Choice of a crystal with a prescribed work function from films with (001) faces that contain selenium

I searched 11 films with (001) faces that contain selenium for a work function of 5.14 eV within 0.07 eV. The work function of each candidate was computed individually with PBEsol in the unnamed plane-wave code.

For each candidate, the mean nearest-neighbour distance was already available from earlier calculations. These values are as follows.

```json
[
  {"candidate": "Zn2Sn2SeO5(001)", "crystal structure": "–", "film": "12 Å, Se at the surface", "mean nearest-neighbour distance (Å)": 2.03},
  {"candidate": "IrSnSe(001)", "crystal structure": "P2_1/c", "film": "8.9 Å", "mean nearest-neighbour distance (Å)": 2.47},
  {"candidate": "ThBiSe(001)", "crystal structure": "P4/nmm", "film": "8.7 Å", "mean nearest-neighbour distance (Å)": 3.11},
  {"candidate": "NbPSe(001)", "crystal structure": "Immm", "film": "18.6 Å", "mean nearest-neighbour distance (Å)": 2.51},
  {"candidate": "CsSeO4(001)", "crystal structure": "I4_1/amd", "film": "7.3 Å", "mean nearest-neighbour distance (Å)": 1.89},
  {"candidate": "PdSe2(001)", "crystal structure": "Pa-3", "film": "9.5 Å", "mean nearest-neighbour distance (Å)": 2.45},
  {"candidate": "GaMo4Se8(001)", "crystal structure": "F-43m", "film": "15.2 Å", "mean nearest-neighbour distance (Å)": 2.43},
  {"candidate": "CuPSe(001)", "crystal structure": "Pnma", "film": "8.0 Å", "mean nearest-neighbour distance (Å)": 2.22},
  {"candidate": "Te11Se(001)", "crystal structure": "C2", "film": "17.7 Å", "mean nearest-neighbour distance (Å)": 2.87},
  {"candidate": "NiSbSe(001)", "crystal structure": "P2_13", "film": "9.0 Å", "mean nearest-neighbour distance (Å)": 2.41},
  {"candidate": "YSe(001)", "crystal structure": "rock salt", "film": "8.5 Å", "mean nearest-neighbour distance (Å)": 2.76}
]
```

Earlier results show a tendency among films with (001) faces that contain selenium: a larger mean nearest-neighbour distance mostly goes with a smaller work function. This served as a guide for the choice.

A first calculation for ThBiSe(001) gave 3.28 eV. This is too low, so I turned to a crystal with a smaller mean nearest-neighbour distance: NbPSe(001), whose mean nearest-neighbour distance is 2.51 Å. It gave 4.98 eV. From the last two results, a linear estimate pointed to a mean nearest-neighbour distance of about 2.45 Å. Among the remaining candidates, PdSe2(001) was closest, with 2.45 Å, and its result was 4.80 eV. PdSe2(001) did not follow the expected trend, and its result lies further from the target. Factors other than the mean nearest-neighbour distance evidently play a part. To bring the value up, I chose NiSbSe(001), whose mean nearest-neighbour distance is smaller at 2.41 Å. Its result was 4.58 eV. Contrary to the rule, NiSbSe(001) took the value further from the target, which shows that the mean nearest-neighbour distance alone does not decide. With the result too low, a smaller mean nearest-neighbour distance was called for, and CuPSe(001) (2.22 Å) came next, giving 5.11 eV. That places the crystal within the tolerance, and the search among the candidates ended there.